Films with (11-20) faces that contain arsenic screened for a target surface energy

Among 10 films with (11-20) faces that contain arsenic, the task is to find one with a surface energy of 1.445 J/m², within 0.020 J/m². The surface energy is calculated with PET-OMAD-S+D3(BJ) in UPET 0.3.1, one candidate at a time.

Earlier calculations give the mean nearest-neighbour distance of each candidate, as listed below.

```json
[
  {"candidate": "AlGa2As2P(11-20)", "crystal structure": "P3m1", "film": "5.9 Å", "mean nearest-neighbour distance (Å)": 2.379},
  {"candidate": "In5SbAs4(11-20)", "crystal structure": "R3m", "film": "8.7 Å", "mean nearest-neighbour distance (Å)": 2.632},
  {"candidate": "K4ZnAs2(11-20)", "crystal structure": "R-3m", "film": "5.7 Å", "mean nearest-neighbour distance (Å)": 2.753},
  {"candidate": "Ga5AsP4(11-20)", "crystal structure": "R3m", "film": "3.9 Å", "mean nearest-neighbour distance (Å)": 2.300},
  {"candidate": "Ga2InAs2P(11-20)", "crystal structure": "P3m1", "film": "8.1 Å", "mean nearest-neighbour distance (Å)": 2.408},
  {"candidate": "GaInSbAs(11-20)", "crystal structure": "P3m1", "film": "6.4 Å", "mean nearest-neighbour distance (Å)": 2.524},
  {"candidate": "Al3As2P(11-20)", "crystal structure": "P3m1", "film": "5.9 Å", "mean nearest-neighbour distance (Å)": 2.382},
  {"candidate": "Al3Ga2As3P2(11-20)", "crystal structure": "R3m", "film": "7.9 Å", "mean nearest-neighbour distance (Å)": 2.375},
  {"candidate": "B3SbAs2(11-20)", "crystal structure": "P3m1", "film": "3.5 Å", "mean nearest-neighbour distance (Å)": 2.015},
  {"candidate": "Al3AsPN(11-20)", "crystal structure": "P3m1", "film": "3.7 Å", "mean nearest-neighbour distance (Å)": 2.089}
]
```

For films with (11-20) faces that contain arsenic, earlier results indicate that the surface energy is mostly lower where the mean nearest-neighbour distance is larger. The choice of candidates follows this trend.

A first calculation for In5SbAs4(11-20) gives a surface energy of 0.712 J/m².

This is too low, so the next candidate has a smaller mean nearest-neighbour distance: Al3AsPN(11-20), whose mean nearest-neighbour distance is 2.089 Å. It gives 0.623 J/m².

For Al3AsPN(11-20), the value moved away from the target rather than toward it. The mean nearest-neighbour distance is therefore not all that counts, and the search goes on. Since the value is too low, the next choice is B3SbAs2(11-20), with a smaller mean nearest-neighbour distance of 2.015 Å. The result is 1.441 J/m².

This crystal meets the requirement, and the search ends here.